Choice of the share of In replaced by Al for a wanted density in InP (zinc blende)

For InP (zinc blende), a density of 3.45 g/cm³ is wanted, within 0.10 g/cm³. The share of In replaced by Al that gives it is found from PBEsol calculations in VASP. No settings other than 0, 25, 50, 75 and 100 % can be used for the runs.

The search is started at 0 %. The result is 4.77 g/cm³. Too high a value was returned by the first run. That run had been made at an extreme setting. For this reason the remaining candidates all lie on one side, and 25 % is taken next. The result is 4.28 g/cm³. The target is placed at about 67 % by a straight line through the last two runs. The run at 75 %, the nearest setting, gives 3.08 g/cm³. A straight line through the last two runs reaches the target at about 60 %. The nearest available setting is 50 %. It gives 3.72 g/cm³. No setting meets the tolerance. The target of 3.45 g/cm³ lies between the results of 50 % and 75 %, which are neighbours among the available settings. Neither result is close enough. The nearest is obtained with 50 %, at 3.72 g/cm³. A straight line between the two results reaches the target at about 61 %.

All runs described above are listed below in the order in which they were made.

```
share replaced (%)  density (g/cm³)
0                              4.77
25                             4.28
75                             3.08
50                             3.72
```